Setting the volume per atom of GaAlAs2 (R3m) through the strain along [0001] under uniaxial stress

For GaAlAs2 (R3m), find the strain along [0001] under uniaxial stress that gives a volume per atom of 24.267 Å³, within 0.040 Å³. Method PBE, program GPAW. Settings other than -3, -1.5, 0, +1.5 and +3 % cannot be run.

The first setting, 0 %, gives 23.786 Å³. Value too low. Because stretching a crystal usually gives it more volume, the search moves to +3 %. Result: 24.245 Å³. The target of 24.267 Å³ is met within tolerance, so the search stops here.